The pressure at which the mean nearest-neighbour distance of KLaO2 (R-3m) reaches 2.5043 Å, within 0.0030 Å, is determined from calculations with AM05 in VASP. The set of settings for which runs are possible is limited to 0, 2.5, 5 and 7.5 GPa.

The initial run is performed at 0 GPa and gives 2.5507 Å.

Because pressure usually brings the atoms closer together, and the current value is too high, the search was moved to 2.5 GPa. There, 2.5261 Å was obtained.

A linear estimate from the last two runs places the target at about 4.7 GPa. The calculation is therefore performed at 5 GPa, the closest available setting, and yields 2.5050 Å.

The target value, 2.5043 Å, is thus reached within the tolerance, and the search was stopped.